The task is to find the strain along [100] under uniaxial stress at which the minimum optical phonon frequency of Sc2AlInN4 (C2/m) reaches 150.4 cm⁻¹, within 0.7 cm⁻¹. This is determined by calculations with PBEsol in SIESTA 5.4.2. Calculations are available only at the following settings: 0, +0.8, +1.6 and +2.4 %.

At 0 %, the calculated value is 152.0 cm⁻¹.

Starting from an end setting gave a result that is too high. The search therefore proceeds in the one direction left open, to +1.6 %, where the result is 144.6 cm⁻¹.

Since the results at 0 % and +1.6 % bracket the target, +0.8 % is tried next and yields 148.5 cm⁻¹.

The search ends without a match. Between the adjacent settings 0 % and +0.8 % the result crosses the target of 150.4 cm⁻¹, yet both results lie outside the tolerance. Best result: 152.0 cm⁻¹, at 0 %. Estimated setting for 150.4 cm⁻¹ by linear interpolation: about +0.37 %.

For reference, the runs are tabulated below in the order in which they were carried out.

\begin{tabular}{lr}
\hline
strain (\%) & min. optical phonon at Γ (cm⁻¹) \\
\hline
0 & 152.0 \\
1.6 & 144.6 \\
0.8 & 148.5 \\
\hline
\end{tabular}